To find a crystal among 13 crystals of space group I-4m2 whose longitudinal speed of sound is 6.46 km/s, within 0.10 km/s, we run LDA calculations in VASP 6.6.1 for one candidate at a time. The candidates and their known mean atomic mass are these:

```
candidate,mean atomic mass (u)
Si5Sn,43.19
LuTaO4,69.99
Al5SbAs2P2,46.85
Ga5SbAs2P2,68.22
HfSiO4,45.10
ScTaO4,48.32
TaNbB2O8,35.29
HfGeO4,52.52
YTaSi2O8,37.83
TaAlO4,45.32
In3AsP2,80.22
Al3AsP2,36.30
In5SbAs2P2,90.77
```

Since earlier results for crystals of space group I-4m2 show that a higher mean atomic mass mostly goes with a lower longitudinal speed of sound, this trend serves as a guide in the search.

For YTaSi2O8, the first candidate, the result is 7.96 km/s.

This is too high, so we turn to a crystal with a higher mean atomic mass: HfGeO4, with 52.52 u. It gives 6.24 km/s.

Joining the two most recent results by a straight line, the target should lie at a mean atomic mass of roughly 50.64 u. We therefore try ScTaO4 (48.32 u) and obtain 6.48 km/s.

This crystal is the one we were looking for, found after three runs.